Matching a wanted transverse speed of sound within a set of crystals that contain scandium

The target is a transverse speed of sound of 3.311 km/s, within 0.070 km/s, and the candidates are 11 crystals that contain scandium. Calculations with PBEsol in the unnamed code are run for one of them at a time. The mean atomic mass is already known for each candidate, as listed below.

\begin{tabular}{lrr}
\hline
candidate & structure & mean atomic mass (u) \\
\hline
Sc2AlIn3N6 & Cm & 45.45 \\
Y2ScCuAg2O6 & C2 & 49.84 \\
Sc2Se3 & C2/m & 65.37 \\
Sc2AsSe & R-3m & 60.95 \\
ScInS2 & P6\_3/mmc & 55.97 \\
ScTi5 & P-62m & 47.38 \\
ScFeBi2O6 & R3 & 61.48 \\
YSc3Al4In4N12 & P3m1 & 39.96 \\
MgScCu2 & Heusler & 49.09 \\
ScZrTaO6 & P4\_2nm & 45.90 \\
ScInN2 & R-3m & 46.95 \\
\hline
\end{tabular}

In earlier results for crystals that contain scandium, the mean atomic mass and the transverse speed of sound mostly move in opposite directions: a higher mean atomic mass tends to come with a lower transverse speed of sound. This informs which candidate we take.

Our first choice is ScZrTaO6. The result is 3.907 km/s.

Since the value is too high, we pick a candidate with a higher mean atomic mass. That is Y2ScCuAg2O6, at 49.84 u, which yields 2.525 km/s.

A straight line through the last two results puts the target at a mean atomic mass of about 47.60 u. Of the remaining candidates, ScTi5 comes nearest (47.38 u), and it gives 3.302 km/s.

The search is complete after three runs, since this crystal meets the requirement.